To find which of 11 crystals that contain titanium reaches an elastic constant C13 of 16.5 GPa within 2.0 GPa, calculations with PET-MAD-S 1.6+D3(BJ) in UPET 0.3.1 are made candidate by candidate.

For each candidate, earlier calculations give the mean nearest-neighbour distance shown in the table.

```
candidate,structure,mean nearest-neighbour distance (Å)
HfTiS4,I-4,2.2831
CsRbTiF6,P3m1,2.1312
TiSnSe4,P3m1,2.6292
ZrHfTi2S8,P3m1,2.4895
TiSi4C5,R3m,1.8903
NaLiTiMoO6,R3,1.8786
TiSn2Se2S4,P3m1,2.5534
PbTiO3,P4mm,1.9943
TiSiC2,P6_3mc,1.9101
TiSnSe3S,P3m1,2.5874
Rb4TiPtH12,P-3m1,1.9970
```

Among crystals that contain titanium, a larger mean nearest-neighbour distance has mostly gone with a lower elastic constant C13 in earlier results, and this guides the search.

1. Calculated first, TiSi4C5 gives 63.8 GPa.
2. Next, because the value is too high, comes HfTiS4, whose mean nearest-neighbour distance of 2.2831 Å is larger. Its result is 15.8 GPa.

Since this is within the tolerance of the target value, this crystal is the one that was looked for, found after two runs.